For 8 crystals that contain cobalt I look for a longitudinal speed of sound of 5.162 km/s, allowing 0.030 km/s. The longitudinal speed of sound is calculated in UPET with PET-OMat-S, one candidate after another.

The following table collects the mean nearest-neighbour distances of the candidates, taken from earlier calculations.

```json
[
  {"candidate": "CoCu2 (P-3m1)", "mean nearest-neighbour distance (Å)": 2.51},
  {"candidate": "Fe6Co5Ni (Cmmm)", "mean nearest-neighbour distance (Å)": 2.46},
  {"candidate": "Al4CoNiPt2 (P4/mmm)", "mean nearest-neighbour distance (Å)": 2.60},
  {"candidate": "Ti5Co11 (P4mm)", "mean nearest-neighbour distance (Å)": 2.48},
  {"candidate": "MnFe2Co2Ni7 (Pmmm)", "mean nearest-neighbour distance (Å)": 2.47},
  {"candidate": "YCoAgB2 (I-4m2)", "mean nearest-neighbour distance (Å)": 2.19},
  {"candidate": "MgTi4CoO8 (F-43m)", "mean nearest-neighbour distance (Å)": 2.00},
  {"candidate": "FeCoRuGe (R-3m)", "mean nearest-neighbour distance (Å)": 2.50}
]
```

Among crystals that contain cobalt, a larger mean nearest-neighbour distance has mostly gone with a lower longitudinal speed of sound in earlier results. I let this guide which candidate to try.

The first candidate is Fe6Co5Ni, and its longitudinal speed of sound comes out as 5.483 km/s.

Since the result lies above the target, I choose a candidate with a larger mean nearest-neighbour distance. It is Al4CoNiPt2 (2.60 Å), and the result is 5.170 km/s.

This crystal fits 5.162 km/s, and it ends the search after two runs.